Dependence of the strain normal to the plane of FeCo2NiB4 (Pm) on biaxial strain in the (010) plane

At what biaxial strain in the (010) plane does the strain normal to the plane of FeCo2NiB4 (Pm) reach -1.91 % within 0.20 %? Runs with LDA in VASP settle this. Calculations are available only at -2, -1, +1 and +2 %, so the answer must be chosen from these settings.

In the first run, at -2 %, the value obtained is 1.98 %. Because a crystal that is stretched in a plane usually gets thinner across it, a value that is too high calls for a move to +1 %. That setting gives -1.00 %.

The last two points, joined by a straight line, meet the target at roughly +1.9 %. The closest available setting is +2 %, with a result of -2.04 %. The result is within the tolerance, which ends the search after three runs.